For YCo2 (cubic Laves), I searched for the biaxial strain in the (111) plane that gives a volume per atom of 14.649 Å³ within 0.020 Å³, using calculations with PBEsol in VASP. I could only run the calculations at -1.6, -0.8, 0, +0.8 and +1.6 %.

For a starting point I chose −1.6 %. This gave 14.328 Å³. Because stretching a crystal usually gives it more volume, and my value was too low, I tried 0 % next and obtained 14.553 Å³. The straight line through the two most recent points meets the target at about +0.68 %, so I chose +0.8 % as the nearest possible setting. This gave 14.658 Å³. Because this result is within the tolerance of the target, I did not need any further runs.